Target: a band gap of 5.05 eV within 0.20 eV. Candidates: 12 crystals that contain germanium. Calculations: HSE06@PBE, GPAW 26.7.0, one at a time. All structures were first relaxed with PBE.

Already available for all candidates is the mean atomic mass:

```
candidate   structure  mean atomic mass (u)
K2Au2GeSe4       Fddd                  95.6
GeC2O6             C2                  21.4
Zr2HfGeO8          Cm                  46.8
Tl2CdGeTe4      I-42m                 138.0
Ag4GeCS6           Cm                  59.0
GeO2           P6_422                  34.9
CsRbGeF6         P3m1                  45.0
Si4Ge            C2/m                  37.0
Ba2GeO4        I4/mmm                  58.8
Hg4GeS6            Cc                  97.0
SiGeSn4N8          Pm                  49.1
Ag2GePbSe4        I-4                 101.4
```

Among crystals that contain germanium, a higher mean atomic mass has mostly gone with a smaller band gap in earlier results. The choice of candidate follows this trend. First candidate: Ag2GePbSe4, with a band gap of 1.10 eV. Too low. Next candidate, lower in mean atomic mass: CsRbGeF6 (45.0 u), with 8.10 eV. A straight line through the last two results puts the target at a mean atomic mass of about 69.6 u. Nearest among those left: Ag4GeCS6 (59.0 u), which gives 1.54 eV. Estimate (straight line, last two results): mean atomic mass of 51.5 u. Remaining candidate closest to it: SiGeSn4N8, 49.1 u. Result: 1.86 eV. Since the last result is too low, the next candidate has a lower mean atomic mass: Zr2HfGeO8, at 46.8 u, giving 5.10 eV. This meets the target of 5.05 eV, so the search ends with this crystal.